Among 12 crystals that contain gallium, we look for one with a formation energy of −0.32 eV/atom, within 0.07 eV/atom. We calculate candidates one by one with SevenNet-0 in SevenNet. We already know the mean nearest-neighbour distance of each candidate from previous calculations. The values are as follows.

| candidate | structure | mean nearest-neighbour distance (Å) |
|---|---|---|
| Ti4Ga2FeCo5 | Amm2 | 2.4706 |
| YGa4N5 | R-3m | 2.1879 |
| AlGaIn3P5 | R3m | 2.4604 |
| AlGa2Cu3O6 | C2/m | 1.9009 |
| GaNi2Bi | Pmn2_1 | 2.5276 |
| RbGaCuN2 | P-4m2 | 2.2178 |
| GaSb | rock salt | 2.8974 |
| ZnCrGaFe | P4mm | 2.5274 |
| AlGa2As3 | Cm | 2.4815 |
| Lu2AlGaO6 | C2/m | 1.9887 |
| Sc2GaN3 | P-3m1 | 2.2041 |
| Cs4GaB3Se12 | P1 | 2.4542 |

Among crystals that contain gallium, a larger mean nearest-neighbour distance mostly goes with a higher formation energy, according to earlier results. This guides our next pick.

1. We start with Lu2AlGaO6, whose formation energy comes out at −2.97 eV/atom.
2. Since the value lies below the target, we move to a larger mean nearest-neighbour distance and take GaSb, at 2.8974 Å. It yields 0.02 eV/atom.
3. Too high. A smaller mean nearest-neighbour distance should help, so we try GaNi2Bi (2.5276 Å) and get −0.18 eV/atom.
4. Joining the last two results with a straight line, we expect the target near a mean nearest-neighbour distance of 2.2687 Å. The nearest candidate left is RbGaCuN2, with 2.2178 Å. It yields 0.14 eV/atom.
5. Against the rule of thumb, RbGaCuN2 leaves us further from the target, which shows the limits of the mean nearest-neighbour distance as a guide. We need a lower value, so we choose YGa4N5, with a smaller mean nearest-neighbour distance of 2.1879 Å. Its result is −0.33 eV/atom.

So this is the crystal we want. The search takes five runs in total.